Choosing the biaxial strain in the (11-20) plane for MgNi3O4 (Pm-3m) to reach a set mean nearest-neighbour distance

Which biaxial strain in the (11-20) plane gives MgNi3O4 (Pm-3m) a mean nearest-neighbour distance of 2.0437 Å, within 0.0030 Å? To find out, we ran PBEsol calculations in VASP 6.6.1 at several settings. Only the settings -2.4, -1.2, 0, +1.2 and +2.4 % were available for the runs.

Starting at 0 %, we obtain 2.0673 Å. With the value too high, the choice of the next setting follows from the fact that stretching a crystal usually moves its atoms apart. Accordingly, -2.4 % is tried next, and it yields 2.0177 Å. Based on a linear estimate through the last two runs, the target should lie at about -1.1 %. At -1.2 %, the nearest available setting, the result is 2.0425 Å. The result is close enough to the target of 2.0437 Å, and the search stops after three runs.